Calculations with PBE in Quantum ESPRESSO 7.5 are used to find a thickness of a film with (11-20) faces for KCaCO3F (P-6m2). At that setting, the ionisation energy should equal 5.681 eV within 0.002 eV. Only the settings 5.2, 7.7, 10.3 and 12.9 Å can be computed. Values between them are not available.

The search starts at 10.3 Å, which gives 5.688 eV. The value is too high, but one run gives no direction. A further run at 5.2 Å is needed. It yields 5.582 eV.

Since the target falls between the values at 5.2 Å and 10.3 Å, the next setting is 7.7 Å. It yields 5.682 eV. That value falls within the tolerance, and the search stops here.